In this part we want to find the biaxial strain in the (0001) plane at which the density of WMoS4 (P-3m1) reaches 6.664 g/cm³, within 0.020 g/cm³. To answer this we ran calculations with PBE+D3(BJ) in VASP 6.6.1. Only the settings -3, -2, -1 and 0 % were possible for the runs.

We started at 0 % and got 6.513 g/cm³.
Our current value is too low. From physics we expect that stretching a crystal usually lowers its density. Following that, we chose -2 %, and it gave 6.736 g/cm³.
From a straight line through the last two runs we expect the target at about -1.4 %. The nearest setting is -1 %, giving 6.622 g/cm³.
The target of 6.664 g/cm³ lies between the results for -2 % and -1 %, which are neighbouring settings, but neither result is within the tolerance. The closest one is -1 % with 6.622 g/cm³. A straight line between the two results would reach the target at about -1.4 %.